Target: a mean nearest-neighbour distance of 2.7593 Å for ZnAl2 (P-3m1), within 0.0040 Å, set by biaxial strain in the (0001) plane. Runs use PBE in SIESTA. Runs can be performed at -3, -2, -1 and 0 % and at no other setting.

Starting at 0 % gives 2.8137 Å.

So far the value is too high, and stretching a crystal usually moves its atoms apart. This points to -1 %, which gives 2.7854 Å.

A straight line through the last two runs reaches the target at about -1.9 %. The nearest available setting, -2 %, gives 2.7573 Å.

This meets the target within the tolerance, and no further runs are needed.